# Selecting a crystal by Debye temperature from crystals of space group I-42d

We search 8 crystals of space group I-42d for a Debye temperature of 252.97 K, within 4.00 K, running PET-MAD-S 1.6+D3(BJ) in UPET 0.3.1 on a single candidate at each step. From earlier calculations, the volume per atom of every candidate is already known:

<table>
<tr><th>candidate</th><th>volume per atom (Å³)</th></tr>
<tr><td>LiGaS2</td><td>19.6</td></tr>
<tr><td>SiSe2</td><td>25.3</td></tr>
<tr><td>GaCuSe2</td><td>21.5</td></tr>
<tr><td>AgInTe2</td><td>33.4</td></tr>
<tr><td>SrSiAs2</td><td>24.9</td></tr>
<tr><td>CdGeAs2</td><td>24.9</td></tr>
<tr><td>CdSiAs2</td><td>23.6</td></tr>
<tr><td>GaAgSe2</td><td>24.4</td></tr>
</table>

Earlier results for crystals of space group I-42d show that those with a larger volume per atom mostly have a lower Debye temperature. This guides the choice of the next candidate. The search begins with GaCuSe2. Its Debye temperature comes out at 266.58 K. This is too high, so the next candidate has a larger volume per atom: CdSiAs2, at 23.6 Å³. It gives 299.34 K. Contrary to the rule of thumb, CdSiAs2 lands further from the target, which shows that the volume per atom is not the only factor. We continue. Since the value is too high, the next choice is SiSe2, with a larger volume per atom of 25.3 Å³. The calculation returns 244.42 K. The result lies below the target. We move to a smaller volume per atom and take SrSiAs2 (24.9 Å³), which yields 250.33 K. This crystal matches the target of 252.97 K, so no further candidate is needed.